Search among crystals of space group P4/mmm for a given elastic constant C11

Of 13 crystals of space group P4/mmm, one with an elastic constant C11 of 244.5 GPa, within 9.0 GPa, is sought. Each candidate is calculated in turn with SevenNet-l3i5 in SevenNet.

Values of formation energy from earlier calculations are as follows.

| candidate | formation energy (eV/atom) |
|---|---|
| BaTaPO2 | −1.9574 |
| NbSeF2 | −1.9040 |
| NaLaTa2O7 | −2.8574 |
| Ti4Co5Pt | −0.3940 |
| Ga2PtRh | −0.5913 |
| BaSr2Hf3O9 | −3.3721 |
| HfWCN | −0.5603 |
| Mg2ZnCdSe4 | −0.8087 |
| Mg3Ag2P2Se | −0.4649 |
| Ba2TiTaO6 | −3.0126 |
| RbLaHf2O6 | −3.2686 |
| CrAl5CuW | −0.1747 |
| LiInSe | −0.5115 |

The choice is guided by earlier results for crystals of space group P4/mmm, in which those with a higher formation energy mostly have a lower elastic constant C11. The first candidate is Ga2PtRh. Its elastic constant C11: 170.3 GPa. Since the last result is too low, the next candidate has a lower formation energy: NbSeF2, at −1.9040 eV/atom, giving 249.3 GPa. The result matches the target 244.5 GPa, so this is the crystal looked for. The search stops after two runs.